# On the mean nearest-neighbour distance of crystals of two elements and the search for a target value

We search 10 crystals of two elements for a mean nearest-neighbour distance of 2.731 Å, allowing a tolerance of 0.040 Å. Each candidate is treated individually with VASP at the LAK level. Known values of mean atomic mass for the candidates are given below.

| candidate | mean atomic mass (u) |
|---|---|
| CsF (rock salt) | 76.0 |
| CuO (P4_2/mmc) | 39.8 |
| Li3Si (Cu3Au type) | 12.2 |
| Mg2Si (antifluorite) | 25.6 |
| HfCd (P4/nmm) | 145.4 |
| Al2Pt (antifluorite) | 83.0 |
| ScB12 (Fm-3m) | 13.4 |
| Rb2O (antifluorite) | 62.3 |
| RuGe (P2_13) | 86.8 |
| CsBr (rock salt) | 106.4 |

Earlier results for crystals of two elements show that those with a higher mean atomic mass mostly also have a larger mean nearest-neighbour distance. This tendency guides the choice of candidates.

We begin with CsBr, for which the mean nearest-neighbour distance comes out as 3.640 Å. The result being too high, the search proceeds to Mg2Si, whose mean atomic mass of 25.6 u is lower. It returns 2.734 Å. Its result meets the target of 2.731 Å, so this is the crystal that was looked for.